For BeSe (zinc blende), the density is to be brought to 3.84 g/cm³, within 0.09 g/cm³, by varying the share of Se replaced by S. Calculations with PBE in VASP 6.6.1 supply the values. Only the settings 0, 25, 50, 75 and 100 % can be computed.

Starting at 50 %, the calculation returns 3.37 g/cm³. This is too low, and one run does not show which direction to take. A second run at 100 % gives 2.35 g/cm³. A linear estimate from the last two results puts the target near 27 %. The closest setting available, 25 %, gives 3.81 g/cm³. This meets the tolerance. The search is complete.

All runs are collected in the following table, in chronological order.

```
share replaced (%)  density (g/cm³)
50                             3.37
100                            2.35
25                             3.81
```